Finding the strain along [100] under uniaxial stress that gives ZrHfTiN3 (Imm2) a chosen density

The strain along [100] under uniaxial stress is varied until the density of ZrHfTiN3 (Imm2) comes to 9.081 g/cm³, within 0.007 g/cm³. The runs use PBEsol in the unnamed plane-wave code. Only -1.6, -0.8, 0, +0.8 and +1.6 % are possible as settings for the runs.

A first run at +1.6 % gives 9.047 g/cm³. The current result is too low, and stretching a crystal usually lowers its density. The search therefore continues with +0.8 %, which gives 9.082 g/cm³. This is within the tolerance, and the search ends after two runs. An interpolation between the runs puts exactly 9.081 g/cm³ at about +0.823 %.